The search looks among 15 crystals of space group Pnma that contain selenium for one with a mean nearest-neighbour distance of 2.21 Å, to within 0.04 Å. Candidates are calculated one after the other with r2SCAN in VASP.

For each candidate, the mean atomic mass is already known:

| candidate | mean atomic mass (u) |
|---|---|
| BiSeI | 138.28 |
| TlAgSe | 130.41 |
| AgPSe | 72.61 |
| In2Se3 | 93.31 |
| LaLuSe3 | 110.16 |
| BiSeCl | 107.80 |
| BiSeBr | 122.62 |
| Ba2CdSe3 | 104.00 |
| NaScSe2O6 | 32.19 |
| CuPSe | 57.83 |
| Ga2Se3 | 75.27 |
| Sb2Se3 | 96.09 |
| MnSeO3 | 36.38 |
| CuSbSe2 | 85.81 |
| Bi2Se3 | 130.97 |

Among crystals of space group Pnma that contain selenium, a higher mean atomic mass has mostly gone with a larger mean nearest-neighbour distance in earlier results, and the search uses this as a guide.

1. First, MnSeO3 is calculated. Its mean nearest-neighbour distance is 1.82 Å.
2. That is too low, so a crystal with a higher mean atomic mass comes next: AgPSe, whose mean atomic mass is 72.61 u. It gives 2.29 Å.
3. By a linear estimate from the last two results, the target lies near a mean atomic mass of 66.44 u. The closest remaining candidate is CuPSe (57.83 u), which gives 2.22 Å.

Since the value is within the tolerance, this crystal is the answer, and no further crystals need to be checked.